The maximum zone-centre phonon frequency without LO shift of SrS (rock salt) should reach 227.05 cm⁻¹, within 2.00 cm⁻¹. The pressure needed for this is found from PBEsol calculations in VASP 6.6.1. Calculations are available only at the following settings: 0, 2, 4, 6 and 8 GPa.

Starting at 0 GPa, the value comes out as 185.35 cm⁻¹.

Since the first run sat at the edge of the available settings and fell short, the next run uses 2 GPa from the remaining side. The result is 199.44 cm⁻¹.

A linear estimate from the last two runs points to about 5.9 GPa. The closest setting available is 6 GPa, which gives 222.67 cm⁻¹.

The last step fell short of the target, so the search continues to 8 GPa, which gives 232.48 cm⁻¹.

The search ends without a setting that meets the target. The settings 6 GPa and 8 GPa are adjacent, and their results enclose 227.05 cm⁻¹, yet both lie outside the tolerance. Of the two, 6 GPa comes closest with 222.67 cm⁻¹. Interpolating linearly gives about 6.9 GPa.